To find the pressure at which AlGaIn2Se6 (P-6m2) has a lattice parameter c of 16.34 Å (within 0.01 Å), calculations were run with PW91 using VASP 6.6.1. Calculations exist at 0, 0.5, 1 and 1.5 GPa. Settings in between were not run.

The search starts at 0 GPa, where the result is 16.39 Å.

We know that pressure usually shortens the lattice parameters. With the value so far too high, the next run is placed at 1 GPa. It gives 16.29 Å.

From a straight line through the last two points, the target lies at about 0.50 GPa. The run at 0.5 GPa, which is closest to that, gives 16.34 Å.

That lies close enough to the target of 16.34 Å, so no further runs are needed.